Using PBE in VASP 6.6.1, candidates from 9 crystals that contain magnesium are calculated one after another to find a band gap of 4.3 eV, within 0.2 eV. For each candidate, the formation energy is already known from earlier calculations:

<table>
<tr><th>candidate</th><th>structure</th><th>formation energy (eV/atom)</th></tr>
<tr><td>MgHg2</td><td>I4/mmm</td><td>−0.13</td></tr>
<tr><td>MgPb2SeS2</td><td>Imm2</td><td>−0.76</td></tr>
<tr><td>MgZn7O8</td><td>R3m</td><td>−1.58</td></tr>
<tr><td>MgZrTlAg</td><td>F-43m</td><td>−0.04</td></tr>
<tr><td>RbMg2BO3F2</td><td>R32</td><td>−2.81</td></tr>
<tr><td>KMg3ZnAsO3</td><td>Amm2</td><td>−1.53</td></tr>
<tr><td>Mg4Se3S</td><td>Pm-3m</td><td>−1.27</td></tr>
<tr><td>SrMgC2O6</td><td>Pmc2_1</td><td>−2.11</td></tr>
<tr><td>Y4MgScRh2</td><td>R-3m</td><td>−0.29</td></tr>
</table>

Guiding the choice is a trend seen in earlier results for crystals that contain magnesium, where a higher formation energy mostly goes with a smaller band gap.

For Y4MgScRh2, the first candidate, the band gap comes out as 0.0 eV. This is too low, so a crystal with a lower formation energy is next: SrMgC2O6, with −2.11 eV/atom. It gives 4.3 eV. The target of 4.3 eV is met by SrMgC2O6, at 4.3 eV, after two runs.